This page records a search for the biaxial strain in the (001) plane that brings the density of Li2CoCl4 (Cmmm) to 2.747 g/cm³ (tolerance 0.009 g/cm³), using PBE in VASP. I have -4.5, -3, -1.5 and 0 % to choose from when setting up runs, and nothing in between.

First run: 0 %, result 2.617 g/cm³. The result so far is too low. Since stretching a crystal usually lowers its density, I moved to −1.5 %, which gives 2.680 g/cm³. By a straight line through the two latest results the target lies at about −3.1 %. At −3 %, the closest available, I get 2.743 g/cm³. This run meets the target. The answer is −3 %, giving 2.743 g/cm³.